I looked for a maximum zone-centre phonon frequency without LO shift of 676.35 cm⁻¹, within 20.00 cm⁻¹, among 10 crystals of space group I-42d. Each candidate was calculated in turn, using MACE-MPA-0 in MACE. These are the volumes per atom from earlier calculations, one per candidate.

| candidate | volume per atom (Å³) |
|---|---|
| MgGeP2 | 22.32 |
| GaAgSe2 | 25.85 |
| Si2PbN4 | 12.17 |
| AlAgSe2 | 25.39 |
| SiSe2 | 27.53 |
| Al2CO | 11.48 |
| CdGeP2 | 23.20 |
| Cd2GeO4 | 15.07 |
| MgSnP2 | 25.16 |
| InAgSe2 | 29.15 |

Among crystals of space group I-42d, a larger volume per atom mostly goes with a lower maximum zone-centre phonon frequency without LO shift. That guides the choice here.

The first run was for CdGeP2. It gave a maximum zone-centre phonon frequency without LO shift of 320.96 cm⁻¹. That is too low, so I picked a crystal with a smaller volume per atom: Si2PbN4, at 12.17 Å³. It gave 721.39 cm⁻¹. A straight line through the last two results puts the target at a volume per atom of about 13.41 Å³. Of those left, Cd2GeO4 comes nearest, at 15.07 Å³. It gave 687.59 cm⁻¹. That matches 676.35 cm⁻¹ within the tolerance. This is the one. It took three runs.